**Finding a crystal with a target defect formation energy among selenium vacancies**

The aim was to find, among 10 selenium vacancies, a crystal whose defect formation energy is 1.4 eV to within 0.1 eV. Each candidate was calculated separately using optB88-vdW in CP2K.

The maximum shift of a host atom of each candidate is known from earlier calculations and is listed below.

| candidate | crystal structure | defect | max. shift of a host atom (Å) |
|---|---|---|---|
| Pb4TeSe3 | Cmmm | Se vacancy (site 2 of 2), cell of 31 atoms | 0.15 |
| WMoSe4 | P-6m2 | Se vacancy (next to 3 W), −1.6% biaxial strain in the (0001) plane, cell of 23 atoms | 0.11 |
| Sb4Te2Se3S | Cm | Se vacancy (site 3 of 3), cell of 29 atoms | 0.50 |
| Zn2SeS | R3m | Se vacancy (site 1 of 2), cell of 31 atoms | 0.94 |
| BaSe3 | P-42_1m | Se vacancy (6-fold site), cell of 31 atoms | 0.80 |
| Zr2HfTaSe8 | P2/m | Se vacancy (next to 2 Hf and 1 Zr), cell of 23 atoms | 0.06 |
| PtSn3Se8 | P2/m | Se vacancy (site 3 of 4), cell of 23 atoms | 0.60 |
| Pb3Se2S | Immm | Se vacancy, cell of 29 atoms | 0.12 |
| TaMoSe2S2 | P-6m2 | Se vacancy, cell of 23 atoms | 0.06 |
| PdSeS | P2_1/c | Se vacancy, cell of 23 atoms | 0.64 |

For selenium vacancies, previous results indicate that the maximum shift of a host atom and the defect formation energy tend to move in opposite directions: where the maximum shift of a host atom is larger, the defect formation energy is mostly lower. This informs the order of candidates. Starting with the Se vacancy in Pb4TeSe3, the result is 2.4 eV. The value is too high. Moving to a larger maximum shift of a host atom, the next candidate was the Se vacancy in Sb4Te2Se3S, with 0.50 Å, and it gave 1.5 eV. The result agrees with 1.4 eV, which identifies this crystal as the one sought.